For InN (rock salt), the pressure is sought at which the lattice parameter a equals 4.617 Å to within 0.004 Å. The runs use PBEsol in GPAW. Calculations can be done at 0, 3, 6 and 12 GPa and at no other setting.

The first run, at 12 GPa, gives 4.552 Å. It is known that pressure usually shortens the lattice parameters. With the current value too low, the search continues at 6 GPa, which yields 4.593 Å. By a linear estimate from the last two runs, the target lies at about 2.5 GPa. The next run is at 3 GPa, the nearest available setting, and gives 4.616 Å. The result lies close enough to 4.617 Å, so the search stops after three runs.